Finding the biaxial strain in the (100) plane that gives La2ScAlO6 (C2/m) a target volume per atom

The aim was a volume per atom of 12.319 Å³ for La2ScAlO6 (C2/m), to within 0.030 Å³, by adjusting the biaxial strain in the (100) plane. The calculations used r2SCAN in VASP. No settings other than -1.5, 0, +1.5 and +3 % can be used for the runs.

At 0 %, the calculation gives 12.079 Å³. At this point the result is too low. It is known that stretching a crystal usually gives it more volume, so the search moves to +3 %. This gives 12.547 Å³.

Linearly, the target would be reached at about +1.5 %. The nearest setting available is +1.5 %, and it yields 12.306 Å³. The result is within the tolerance, which ends the search after three runs.